**Screening crystals that contain barium for a target minimum direct gap**

Using G0W0@PBE in ABINIT 10.8.3, we calculate the minimum direct gap of 9 crystals that contain barium one by one until we find a minimum direct gap of 4.22 eV within 0.07 eV. Keep in mind that the geometries come from an r2SCAN relaxation carried out beforehand. Below is the mean atomic mass of each candidate, known before the search starts.

| candidate | structure | mean atomic mass (u) |
|---|---|---|
| BaTiO3 | Amm2 | 46.64 |
| BaTiO3 | cubic perovskite | 46.64 |
| Ba2TlPCl2 | P-6m2 | 96.82 |
| BaH2 | P6_3/mmc | 46.45 |
| BaCO3 | R3m | 39.47 |
| BaTiO3 | P4mm | 46.64 |
| BaTiO3 | R3m | 46.64 |
| Ba3SeO2 | P-3m1 | 87.16 |
| BaSnO3 | cubic perovskite | 60.81 |

What we know from crystals that contain barium is that a higher mean atomic mass tends to come with a smaller minimum direct gap. The choice of candidates follows from this. The first calculation, for BaTiO3 (cubic perovskite), gives 3.15 eV. With the value too low, the next choice is BaCO3, which has a lower mean atomic mass of 39.47 u and gives 7.31 eV. A straight line through the last two results puts the target at a mean atomic mass of about 44.80 u. Of the crystals left, BaH2 comes nearest (46.45 u), and it gives 4.18 eV. The search ends here, since this is the crystal we wanted.